This search covers 11 crystals that contain aluminium. The target is a minimum direct gap of 0.93 eV, within 0.10 eV, calculated with PBEsol in Quantum ESPRESSO for one candidate at a time. The table below lists the volume per atom for each candidate, taken from earlier calculations.

```
candidate          volume per atom (Å³)
AlAgSe2 (P-4m2)                  24.068
AlGa5N6 (P31m)                   11.229
Al7GaN8 (P3m1)                   10.591
Al3GaInAs5 (Imm2)                23.852
AlGaIn2S5O (Cm)                  18.885
AlCuS2 (I-42d)                   18.037
AlBN2 (Pca2_1)                    7.825
Al4GaAs5 (R3m)                   22.876
ScZn2Al3O8 (R-3m)                10.029
La2AlGaO6 (R-3)                  11.258
YAl3O6 (R3)                       9.634
```

Among crystals that contain aluminium, a larger volume per atom has in earlier results mostly gone with a smaller minimum direct gap. The search makes use of this.

For the first candidate, Al4GaAs5, the minimum direct gap is found to be 1.21 eV. Since the result is too high, Al3GaInAs5 is chosen next for its larger volume per atom of 23.852 Å³. The result is 0.88 eV. With the target at 0.93 eV, this result is close enough, and the search concludes with this crystal.